**Screening of crystals that contain ruthenium with respect to density of states near the Fermi level**

Among 11 crystals that contain ruthenium, the one with a density of states near the Fermi level of 1.45 states/eV per atom, within 0.05 states/eV per atom, was sought. The density of states near the Fermi level was calculated for one candidate at a time at the LDA level with SIESTA 5.4.2. The atomic positions and cell parameters had been optimized with PBE before these calculations were performed.

The following table gives the known mean atomic mass for each candidate.

| candidate | structure | mean atomic mass (u) |
|---|---|---|
| NiCuRu | P3m1 | 74 |
| Co2IrRu | P4/mmm | 103 |
| Sr2RuO4 | I4/mmm | 49 |
| ZrNb2Ru2N5 | Imm2 | 55 |
| FeRuBi2O6 | R3 | 67 |
| NiPdRu2Si2 | P-6m2 | 71 |
| RuMo | P4/mmm | 99 |
| PdPtRu2Si2 | P-6m2 | 93 |
| NiRu3 | Cmc2_1 | 90 |
| Ru6SiGe | P4/mmm | 88 |
| NiRu | Cmmm | 80 |

Candidates were selected with the help of earlier results for crystals that contain ruthenium, which show that a higher mean atomic mass mostly coincides with a higher density of states near the Fermi level.

The search was started with RuMo, giving 1.10 states/eV per atom. A crystal with a higher mean atomic mass was required, since the result was too low. For Co2IrRu, with 103 u, the calculation yielded 1.47 states/eV per atom. This crystal is therefore the one that was sought, and the search was ended.